**LiAg3Br2Cl2 (P4mm): the strain along [100] under uniaxial stress that gives a chosen transverse strain**

At which strain along [100] under uniaxial stress does the transverse strain of LiAg3Br2Cl2 (P4mm) reach 0.39 %, within 0.09 %? Calculations with PBE in VASP answer this. Calculations can be done at -2, -1, +1 and +2 % and at no other setting.

The first run, at +1 %, gives -0.42 %. It is known that a crystal that is stretched in one direction usually shrinks across it. With the current value too low, the search continues at -2 %, which yields 0.97 %. A straight line through the two latest results crosses the target near -0.7 %. The closest available setting is -1 %, and it yields 0.44 %. With this value the target of 0.39 % is met, and no further run is needed.